Here is how I searched 14 sheets that contain tellurium for an interlayer binding energy of 0.2674 J/m², within 0.0200 J/m². The runs used PBE+D3(BJ) in GPAW, one candidate at a time.

Below is what earlier calculations give for the layer spacing of each candidate.

```
candidate                           form  layer spacing (Å)
InTe                parallel, Te over Te             9.6371
TaTeS              turned 180°, S over S             6.3345
VTeSe         parallel, Se over a hollow             6.4202
WTeS        turned 180°, S over a hollow             6.5760
TiTeSe              parallel, Se over Ti             6.4950
Pt2TeS            turned 180°, S over Pt             6.5913
Ga2TeSe             parallel, Te over Ga             8.1288
Al2TeSe             parallel, Se over Al             8.3244
Bi2Te2S              parallel, Te over S             9.8135
PtTeSe              parallel, Te over Te             4.9931
WTeSe      turned 180°, Se over a hollow             6.7662
B2TeS2                parallel, S over S            10.0066
HfTe2               parallel, Te over Hf             6.8455
In2TeSe          turned 180°, Se over Te             9.3431
```

Among sheets that contain tellurium, a larger layer spacing mostly goes with a lower interlayer binding energy. That guides the choice here.

The first run was for Ga2TeSe. It gave an interlayer binding energy of 0.2970 J/m². Too high. Next was Al2TeSe, with a larger layer spacing of 8.3244 Å. The result was 0.2793 J/m². That matches 0.2674 J/m² within the tolerance. This is the one. It took two runs.